**Target substitution energy among point defects in crystals that contain nitrogen**

The question here is which of 9 point defects in crystals that contain nitrogen has a substitution energy of 1.23 eV, to within 0.10 eV. We calculate the substitution energy for one candidate at a time with PBE+D3(BJ) in VASP 6.6.1.

The change in volume per atom of each candidate is already known from earlier calculations and is listed below.

| candidate | crystal structure | defect | change in volume (%) |
|---|---|---|---|
| Ti2BrN2Cl | R3m | Te-doped, cell of 24 atoms | 3.199 |
| Al2GaB3P3N3 | P-62m | Si-doped, cell of 36 atoms | −3.694 |
| ZnSiN2 | R3m | Bi-doped, cell of 28 atoms | 5.011 |
| B3PN2 | R32 | Si-doped, cell of 36 atoms | 4.449 |
| Al2PN | R3m | In-doped, cell of 28 atoms | 1.975 |
| ZrTiI2N2 | Pmm2 | Se-doped, cell of 24 atoms | −1.294 |
| TiIN | Pmmn | Se-doped, cell of 24 atoms | −1.481 |
| AlBPN | P-6m2 | Sn-doped, cell of 36 atoms | 0.536 |
| Si3N4 | P6_3/m | Ge-doped, cell of 28 atoms | 6.306 |

Previous results for point defects in crystals that contain nitrogen point to a trend: a larger change in volume per atom mostly comes with a higher substitution energy. The search follows this trend.

The search begins with Te-doped Ti2BrN2Cl, giving 2.88 eV. Since the value is too high, a crystal with a smaller change in volume per atom comes next. That is Sn-doped AlBPN, at 0.536 %, and it yields 2.49 eV. The result is too high. Choosing a smaller change in volume per atom, we take Se-doped TiIN, whose change in volume per atom is −1.481 %, and get 1.30 eV. That matches the target of 1.23 eV, and the search stops after three runs.